### Finding a crystal with a chosen minimum direct gap among crystals of space group R3m

Using rSCAN in VASP, we work through 8 crystals of space group R3m, one at a time, in search of a minimum direct gap of 0.8 eV within 0.1 eV. The mean atomic mass of each candidate is already known and appears in the following table.

```json
[
  {"candidate": "Al2O3", "mean atomic mass (u)": 20.39},
  {"candidate": "Al2AsP", "mean atomic mass (u)": 39.96},
  {"candidate": "B2SbAs", "mean atomic mass (u)": 54.58},
  {"candidate": "AlGaO3", "mean atomic mass (u)": 28.94},
  {"candidate": "AlInAs2", "mean atomic mass (u)": 72.91},
  {"candidate": "Al3InP4", "mean atomic mass (u)": 39.96},
  {"candidate": "YAlO3", "mean atomic mass (u)": 32.78},
  {"candidate": "InAlSb2", "mean atomic mass (u)": 96.33}
]
```

Earlier results establish a rule that holds for crystals of space group R3m: as the mean atomic mass rises, the minimum direct gap mostly falls. This rule steers the search.

Our first calculation, for B2SbAs, gives a minimum direct gap of 1.3 eV. The value exceeds the target, so we move to AlInAs2, whose mean atomic mass of 72.91 u is higher. It gives 1.0 eV. This is too high, so we turn to a crystal with a higher mean atomic mass: InAlSb2, with 96.33 u, which gives 0.8 eV. The result matches the target within the tolerance, which identifies this crystal as the one sought.